We ask at which biaxial strain in the (010) plane the mean nearest-neighbour distance of AlGa2InSbAs3 (Pmm2) reaches 2.5283 Å, within 0.0020 Å, and answer this with calculations using MACE-MPA-0 in MACE. Runs are available at -4.5, -3, -1.5 and 0 % and at no other settings.

Starting at -4.5 %, we find 2.4978 Å. The current result is too low, and stretching a crystal usually moves its atoms apart. The next run therefore uses -1.5 % and yields 2.5276 Å. With this result inside the tolerance, the search concludes.